This section records a search for the share of Se replaced by S at which the volume per atom of Bi2Se3 (R-3m) equals 27.94 Å³ to within 0.10 Å³. All runs used r2SCAN+D4 in the unnamed code. Calculations are possible at 0, 16.7, 50, 83.3 and 100 % only, and at no other setting.

A first calculation at 0 % gives 29.32 Å³. At the extreme setting used first, the result was too high. I therefore turned to the remaining side and ran 50 %, which gives 27.90 Å³. The result meets the target of 27.94 Å³ within the tolerance, so the search ends after two runs.